## On the pressure needed for a given mean nearest-neighbour distance in Ba2TiPbO6 (P4/mmm)

To find the pressure that brings the mean nearest-neighbour distance of Ba2TiPbO6 (P4/mmm) to 2.179 Å within 0.003 Å, runs with SevenNet-l3i5 in SevenNet are made at several settings. Runs could be performed at 0, 5, 10 and 15 GPa and at no other settings.

A first calculation at 0 GPa gives 2.205 Å. Here the value was too high, and pressure usually brings the atoms closer together. The next setting chosen on that basis was 5 GPa, giving 2.181 Å. Since this is within the tolerance of the target value, the search was complete after two runs.